## Finding the biaxial strain in the (001) plane that gives LiGa2Pd (Heusler) a target volume per atom

This page tracks a search for the biaxial strain in the (001) plane that brings the volume per atom of LiGa2Pd (Heusler) to 14.28 Å³ within 0.01 Å³, with each run done in SIESTA at the AM05 level. Only the settings 0, +0.8, +1.6 and +2.4 % are available for runs, so the search is limited to these.

Starting from +2.4 %, the result is 14.32 Å³.
Our current value is too high. Physics points the way here: stretching a crystal usually gives it more volume. Following that, we moved to +0.8 % and obtained 14.20 Å³.
A straight line through the last two runs reaches the target at about +1.87 %. The nearest available setting is +1.6 %, and it gives 14.25 Å³.
The search ends without a setting that meets the tolerance. The target of 14.28 Å³ lies between the results for the neighbouring settings +1.6 % and +2.4 %, but neither comes close enough. The nearer of the two is +1.6 %, with 14.25 Å³, and a straight line between the two results reaches the target at about +1.94 %.